The task is to find the biaxial strain in the (001) plane that brings the in-plane stress of PbTe (rock salt) to -3.04 GPa, within 0.30 GPa, with WC calculations in GPAW 26.7.0. Runs could be performed at -2, -1, +1 and +2 % and at no other settings.

The first run, at +2 %, gives 2.31 GPa. The result is too high, and because more stretching needs more tensile stress, the search moves to -1 %, where the value is -1.42 GPa.

A linear estimate from the last two runs puts the target near -2.3 %. The closest setting available is -2 %, which gives -3.04 GPa. This lies within the tolerance, and the search ends after three runs.